The aim is to find, among 12 crystals that contain lead, one with a minimum direct gap of 1.125 eV, within 0.080 eV. Candidates are calculated one at a time with r2SCAN+rVV10 in VASP. Known values of mean atomic mass for all candidates are as follows.

| candidate | mean atomic mass (u) |
|---|---|
| SnPbBr4 (R-3m) | 108 |
| Pb4TeSe3 (P4mm) | 149 |
| SrTi2PbO6 (Fm-3m) | 49 |
| Pb2SeS (P4/mmm) | 131 |
| PbBi2Te4 (R-3m) | 162 |
| ZnPb3O4 (P4mm) | 94 |
| MgPbSe2 (Cm) | 97 |
| HgPbS2 (P3m1) | 118 |
| HfTiPb2O6 (Fm-3m) | 74 |
| PbPTe3 (R-3) | 124 |
| BePbS2 (P3m1) | 70 |
| PbS2 (P6_3mc) | 90 |

In earlier results for crystals that contain lead, crystals with a higher mean atomic mass mostly show a smaller minimum direct gap, and the candidates are chosen accordingly. The search begins with SnPbBr4, which gives 2.498 eV. Too high. Next comes PbBi2Te4, whose mean atomic mass is higher at 162 u, and it gives 0.830 eV. A straight line through the last two results puts the target at a mean atomic mass of about 152 u. Of those left, Pb4TeSe3 comes nearest (149 u), and it gives 0.386 eV. Pb4TeSe3 moved the result away from the target. Mean atomic mass is evidently not the only factor, and the search continues. HgPbS2 follows, as its mean atomic mass of 118 u is lower and the last result was too low. The result is 1.120 eV. Here the result falls within the tolerance, identifying this crystal as the one looked for.